Matching a desired density within a set of crystals of space group Pmmm

Here we search 11 crystals of space group Pmmm for one with a density of 12.756 g/cm³, accepting a deviation of 0.400 g/cm³. The calculations, made one candidate at a time, use PBE in Quantum ESPRESSO.

Before we begin, we collect the known values of mean atomic mass for all candidates in a table.

```
candidate	mean atomic mass (u)
Mn2Al4NiHg	60
NiIr3Si8	72
CoAgW2	134
TaGaB4	49
MnNi2Pt	92
ZrWSi2	83
Ti2NbVS8	41
SiGe2SnO8	35
Al2AsP	40
CuPt3	162
FeNiPdIr	103
```

Among crystals of space group Pmmm, a higher mean atomic mass has mostly gone together with a higher density in earlier results. This helps us decide which candidate to try next.

The first candidate is MnNi2Pt, with a calculated density of 11.855 g/cm³. The result lies below the target. We therefore turn to FeNiPdIr, which has a higher mean atomic mass of 103 u, and obtain 12.835 g/cm³. Since the value lies within the tolerance, this is the crystal we set out to find. In total the search required two runs.